**Matching a target minimum direct gap among crystals that contain antimony**

Which of 9 crystals that contain antimony has a minimum direct gap of 0.69 eV, within 0.04 eV? The minimum direct gap is calculated with PBEsol+D3 in PySCF, one candidate at a time. Structure relaxation was done separately, with PBEsol, ahead of the calculations reported here.

Each candidate's mean atomic mass is already available. Here they are.

```
candidate     structure  mean atomic mass (u)
Li3Sb             Fm-3m                    36
AlBSbAs             R3m                    59
KZnSb             P-6m2                    75
BiSbTe2S             Pm                   124
Rb3Sb             Fm-3m                    95
Al4SbAs3           Pmm2                    57
AlSb        zinc blende                    74
K3Sb              Fm-3m                    60
K4AgAuSbAs           Cm                    82
```

Previous results for crystals that contain antimony point to a simple pattern. Where the mean atomic mass is higher, the minimum direct gap is mostly smaller, and the search follows that. First up is AlBSbAs, which gives 1.25 eV. That is too high, so a crystal with a higher mean atomic mass is next: K4AgAuSbAs, whose mean atomic mass is 82 u. It gives 1.13 eV. Too high, so the next pick has a higher mean atomic mass. That is Rb3Sb, at 95 u, and it comes out at 0.70 eV. That is a match, which ends the search after three runs.